**Screening crystals of the WC type by density**

Which of 10 crystals of the WC type has a density of 9.03 g/cm³, within 0.30 g/cm³? We calculate the density for one candidate at a time, with LDA in VASP.

This table lists the known mean atomic mass of each candidate.

| candidate | mean atomic mass (u) |
|---|---|
| NiCu | 61 |
| TiCo | 53 |
| YSc | 67 |
| NbCo | 76 |
| NbP | 62 |
| RhW | 143 |
| BeAl | 18 |
| AlMo | 61 |
| NbCu | 78 |
| CuRh | 83 |

For crystals of the WC type, earlier results suggest that the density is mostly higher when the mean atomic mass is higher. We let this guide the search.

First comes AlMo: 6.82 g/cm³. This lies below the target. A crystal with a higher mean atomic mass comes next, namely NbCu (78 u), and the result is 8.99 g/cm³. So this is the crystal we wanted, found after two runs.